## Looking through point defects in crystals that contain silicon for a set value of substitution energy

Using r2SCAN in the unnamed code, we go through 12 point defects in crystals that contain silicon one at a time, looking for a substitution energy of 0.50 eV within 0.10 eV. For reference, these are the changes in volume per atom of the candidates from earlier calculations.

| candidate | crystal structure | defect | change in volume (%) |
|---|---|---|---|
| Si2GeC | P3m1 | B-doped, cell of 48 atoms | 0.955 |
| In2Si2O7 | Fd-3m | Cd-doped, cell of 44 atoms | 0.558 |
| Co2PdPtSi4 | Pm | Ni-doped, cell of 32 atoms | 0.188 |
| BaPdSiGe2 | I4mm | In-doped, cell of 25 atoms | 1.664 |
| YSi2 | I4_1/amd | Ga-doped, cell of 54 atoms | 0.196 |
| Sc2AlSi2 | P4/mbm | Tl-doped, cell of 30 atoms | 1.591 |
| ZrCo2Si2 | I4/mmm | Bi-doped, cell of 25 atoms | 2.636 |
| MgGa2SiN4 | I-42m | In-doped, cell of 40 atoms | 1.685 |
| Si3Ge6Sn | R3m | Bi-doped, cell of 30 atoms | 2.560 |
| WSi2 | P6_222 | As-doped, cell of 27 atoms | 1.198 |
| Pt2Si3 | P6_3/mmc | As-doped, cell of 40 atoms | 0.702 |
| Si9C | I-4m2 | P-doped, cell of 50 atoms | 0.402 |

We can use a trend from earlier results. For point defects in crystals that contain silicon, the substitution energy is mostly higher where the change in volume per atom is larger. Starting with P-doped Si9C, we get 0.05 eV. Below the target, so we choose As-doped Pt2Si3, whose change in volume per atom of 0.702 % is larger, and obtain 0.56 eV. This is the crystal we were looking for, found after two runs.